Locating a required substitution energy among bismuth-doped crystals

With PBE+D3(BJ) in VASP, 9 bismuth-doped crystals are calculated one at a time until a substitution energy within 0.2 eV of 1.5 eV is found. The table below lists the change in volume per atom of each candidate, taken from earlier calculations.

```
candidate	crystal structure	defect	change in volume (%)
NbMoSe4	P-6m2	Bi-doped, cell of 24 atoms	4.8
HfTiSe4	P-3m1	Bi-doped, cell of 24 atoms	1.6
W3MoTe8	Pmm2	Bi-doped, cell of 24 atoms	-0.4
PtSe2	CdI2 type	Bi-doped, cell of 27 atoms	3.0
HfPtSnSe6	P3m1	Bi-doped, cell of 36 atoms	0.6
TaMo3Te2S6	P-6m2	Bi-doped, cell of 36 atoms	0.1
TaNbW2S8	Pmm2	Bi-doped, cell of 24 atoms	5.4
NbWMo2S8	P3m1	Bi-doped, cell of 36 atoms	3.7
Ti2Sn2SeS7	P3m1	Bi-doped, cell of 36 atoms	1.2
```

Within bismuth-doped crystals, the change in volume per atom and the substitution energy have so far tended to rise together, those with a larger change in volume per atom mostly having a higher substitution energy. This informs the selection.

Candidate 1: Bi-doped TaNbW2S8. Result: 4.6 eV. This is too high, so a crystal with a smaller change in volume per atom is taken next: Bi-doped Ti2Sn2SeS7, with 1.2 %. It gives 1.5 eV. The crystal sought has thus been found, and the search is complete.